Searching among crystals of three elements for a target band gap

The aim here is to identify, among 10 crystals of three elements, a crystal whose band gap equals 0.889 eV within 0.090 eV. Candidates are calculated one after another with PBE in Elk. The geometries were not optimised in this step, having previously been relaxed with LDA. For each candidate, the mean atomic mass is already available and is listed below.

```
candidate         structure  mean atomic mass (u)
YPtBi          half-Heusler                 164.3
NaSnP                P6_3mc                  57.6
BaPbO3     cubic perovskite                  78.5
Al3As2P               I-4m2                  43.6
BaPb2Bi2              P-3m1                 193.9
TiPtSi         half-Heusler                  90.3
K2SnCl6               Fm-3m                  45.5
TaAlO4                P-4m2                  45.3
BaCa2Bi2              P-3m1                 127.1
CdGeBi2               P-4m2                 150.8
```

Previous results for crystals of three elements indicate that the band gap is mostly smaller where the mean atomic mass is higher. This relation informs the selection.

For K2SnCl6, the first candidate, the calculation yields 2.335 eV. To lower the result, the search moves to a higher mean atomic mass, selecting TiPtSi (90.3 u). The value obtained is 0.913 eV. This identifies the crystal sought, and the search concludes after two runs.